This section determines the biaxial strain in the (0001) plane for which MgZn5O6 (P3m1) attains a volume per atom of 11.665 Å³, to within 0.020 Å³, using PBEsol calculations in VASP. Only the settings -2, -1, 0, +1 and +2 % are available for the runs.

The search begins at −1 %, where the result is 11.743 Å³. So far the value is too high. Since stretching a crystal usually gives it more volume, the next setting should lie on the side that corrects this, and −2 % was chosen. It gave 11.620 Å³. Between the neighbouring settings −2 % and −1 %, the result passes through the target of 11.665 Å³, but neither setting itself lies within the tolerance. A straight line between their results suggests the target would be reached at about −1.6 %. The closest actual result is that of −2 %, namely 11.620 Å³.